# A crystal with a set basal-plane product of resistivity and mean free path, sought among crystals of space group P6/mmm

The task is to find, among 11 crystals of space group P6/mmm, a crystal whose basal-plane product of resistivity and mean free path is 11.00 ×10⁻¹⁶ Ω m², with a tolerance of 0.30 ×10⁻¹⁶ Ω m². Each candidate is calculated in turn using PBEsol in the unnamed plane-wave code. The table below lists the volume per atom of each candidate, taken from earlier calculations.

```
candidate  volume per atom (Å³)
TaB2                       9.03
SrGa2Pt3                  18.06
LaPt5                     18.28
NbB2                       9.10
LaPd2                     21.72
CaPt5                     17.83
CaPd5                     17.49
VB2                        7.66
SrZn5                     17.75
SrB2                      13.50
Al2Mo                     14.85
```

Within crystals of space group P6/mmm, earlier calculations suggest that a larger volume per atom usually comes with a larger basal-plane product of resistivity and mean free path. That tendency guides which candidate is tried next.

The search begins with NbB2, for which the calculation gives 6.16 ×10⁻¹⁶ Ω m². Since the value falls short of the target, the next candidate should have a larger volume per atom. This is SrB2, at 13.50 Å³, which yields 10.48 ×10⁻¹⁶ Ω m². Assuming a straight line through the last two results gives an estimated volume per atom of 14.03 Å³. Of the candidates still open, Al2Mo, with 14.85 Å³, is closest. It gives 10.57 ×10⁻¹⁶ Ω m². The last two results, taken on a straight line, point to a volume per atom of about 21.30 Å³. We therefore take LaPd2, whose volume per atom of 21.72 Å³ is nearest, and obtain 12.95 ×10⁻¹⁶ Ω m². From the last two results, a straight line suggests a volume per atom of about 16.09 Å³. The remaining candidate closest to this is CaPd5 (17.49 Å³), giving 11.17 ×10⁻¹⁶ Ω m². This crystal meets the requirement, and the search is complete.